Target estimated Vickers hardness in crystals that contain indium

The question is which of 12 crystals that contain indium has an estimated Vickers hardness of 3.53 GPa, within 0.08 GPa. The estimated Vickers hardness is calculated with PET-OMAD-S in UPET 0.3.1, one candidate after the other. Below is the formation energy for each candidate. These values come from earlier calculations.

```
candidate,structure,formation energy (eV/atom)
GaInSbAs,Pmm2,-0.1421
Ga2InP3,Imm2,-0.3247
AlIn4As3P2,C2,-0.2549
AlGa2InAs4,P-42m,-0.2967
Ga2InSb3,I-4m2,-0.0970
Al3In3PN5,P3m1,-0.5356
In7As2P5,C2,-0.1998
Al4InSb5,R3m,-0.1006
Ga3InSb4,R3m,-0.0978
Al2GaIn2Sb4As,C2,-0.1232
AlIn3N4,P3m1,-0.3031
AlIn2As3,P3m1,-0.2548
```

The choice follows a trend seen in earlier results for crystals that contain indium. When the formation energy is higher, the estimated Vickers hardness is mostly lower. Candidate 1 is AlIn3N4, with a result of 8.46 GPa. The result is above the target. Next is Ga2InSb3, whose formation energy is higher, at -0.0970 eV/atom. It gives 3.45 GPa. The search is complete. This is the crystal it was looking for.